**Screen of crystals that contain sulfur by band gap**

Among 11 crystals that contain sulfur, one with a band gap within 0.07 eV of 2.11 eV is sought. Calculations with PBE in CP2K are run for one candidate at a time. For the crystal structures, a prior relaxation with r2SCAN was used. The following table lists the known mean atomic mass of each candidate.

| candidate | structure | mean atomic mass (u) |
|---|---|---|
| Pb4Te2SeS | Pm | 149 |
| Cd4Te2SeS | Pm | 102 |
| Ag3PS4 | Pmn2_1 | 60 |
| TaRe3Te4S4 | R3m | 115 |
| Cs3CuS | P6_3/mmc | 99 |
| KSbS2 | C2/c | 56 |
| RuS2 | Pnnm | 55 |
| Tl2SnAs2S6 | P-3 | 79 |
| Sn4Te2SeS | Pm | 105 |
| WMoSO3 | Amm2 | 60 |
| ZnS | zinc blende | 49 |

Guided by earlier results for crystals that contain sulfur, the search assumes that a higher mean atomic mass mostly means a smaller band gap.

Starting with TaRe3Te4S4, the calculation gives 0.00 eV. That is too low, so a crystal with a lower mean atomic mass comes next: ZnS, with 49 u. It gives 2.13 eV. Here the search is complete. This is the crystal that matches 2.11 eV.